The goal is a density of 4.852 g/cm³ for NaInO (P4/mmm), give or take 0.006 g/cm³. The question is what biaxial strain in the (001) plane gets there. We use PET-OMat-S calculations in UPET 0.3.1 to find out. Runs were possible at a fixed set of settings only. These were -0.5, 0, +0.5 and +1 %.

A first calculation at 0 % gives 4.897 g/cm³.
The current value is too high. Here the physics helps, since stretching a crystal usually lowers its density. The next setting is therefore +1 %. It gives 4.809 g/cm³.
A linear estimate from the last two results points to about +0.51 %. We run the closest setting, +0.5 %, and get 4.852 g/cm³.
That meets the target of 4.852 g/cm³, so the search is over.